Search among 13 crystals of space group I-4m2 for a shear modulus of 36.2 GPa, tolerance 5.0 GPa. Method: PBEsol in the unnamed plane-wave code, one candidate per run.

From earlier calculations, the volume per atom of every candidate is known. It is listed below.

```
candidate   volume per atom (Å³)
AlCuAu2                    14.92
AlCuRu2                    13.00
In2CuAsS2                  23.10
SiGe9                      22.50
LaTaGe2O8                  12.61
TaWO4                      11.12
GaIn2SbAs2                 28.27
Si4SnC5                    11.32
TiTaNb2C4                  10.74
In2CuAsTe2                 29.14
NbWO4                      11.10
Ga3Sb2P                    25.51
VWO4                       10.18
```

Earlier results for crystals of space group I-4m2 show that a larger volume per atom mostly goes with a lower shear modulus. This guides the choice.

1. The first run is on GaIn2SbAs2. It gives 25.8 GPa.
2. Too low. We choose Ga3Sb2P, with a smaller volume per atom of 25.51 Å³. It gives 35.6 GPa.

This is the crystal in question, and the search is done.